The task is to find the biaxial strain in the (100) plane at which ZrHf2TiO8 (I-4) has a strain normal to the plane of 2.388 %, to within 0.200 %. I use CHGNet 0.3.0+D3(BJ) in the chgnet package for the runs. Runs are possible at -2.4, -1.2, +1.2 and +2.4 %, and at no settings outside this list.

The run at +1.2 % comes first and gives -0.974 %. So far the result has been too low. A crystal that is stretched in a plane usually gets thinner across it, which is why I chose -2.4 % for the next run. The result was 2.308 %. The search is complete after two runs, as the result falls within the tolerance.